My target is a strain normal to the plane of 1.063 % for GeSnN2 (Ima2), with a tolerance of 0.200 %. I vary the biaxial strain in the (010) plane and calculate each setting with PET-OMat-S in UPET. My runs are restricted to -3, -1.5, +1.5 and +3 %.

I started at -3 %, which gives 1.942 %. The value so far was too high. Since a crystal that is stretched in a plane usually gets thinner across it, I moved to -1.5 %, on the side this points to, and obtained 0.955 %. This is within the tolerance, so I stopped the search after two runs. An interpolation between the runs places the setting for exactly 1.063 % near -1.66 %.